Which of 13 crystals of space group Amm2 has a mean nearest-neighbour distance of 2.507 Å, within 0.020 Å? I calculated the mean nearest-neighbour distance with MACE-MPA-0+D3(BJ) in MACE, one candidate at a time.

I started from the known mean atomic mass of each candidate:

| candidate | mean atomic mass (u) |
|---|---|
| NaLiTa2O6 | 49 |
| Sr3HfTiSnO9 | 50 |
| HfTiPb2O6 | 74 |
| MgSnO2 | 44 |
| Zr3HfO8 | 48 |
| Al4AsP3 | 34 |
| Ga4AsP3 | 56 |
| AlIn3O4 | 54 |
| AlIn3As2P2 | 73 |
| Zn2Cd2Te2SeS | 90 |
| In4AsP3 | 78 |
| ZnGeO3 | 37 |
| KLaRu2O6 | 48 |

Earlier results for crystals of space group Amm2 show that those with a higher mean atomic mass mostly have a larger mean nearest-neighbour distance, and I used this to guide my choice. The first candidate is ZnGeO3, and its mean nearest-neighbour distance comes out as 1.817 Å. Falling short of the target, I turned to a crystal with a higher mean atomic mass, Zn2Cd2Te2SeS at 90 u. It gives 2.522 Å. That meets the target of 2.507 Å, so this crystal is the one.